The task is to find the strain along [0001] under uniaxial stress at which Al2AsP (P3m1) has a band gap of 1.10 eV, within 0.01 eV. Each trial is an LDA calculation in the unnamed plane-wave code. Runs are available at 0, +1, +2 and +3 % only, so the answer must be sought among these settings.

The first run, at 0 %, gives 1.14 eV.

The opening run, at an extreme setting, gave too high a value. That leaves settings on a single side. Next is +1 %, with a result of 1.11 eV. The value is now close enough to 1.10 eV, and no further runs are needed.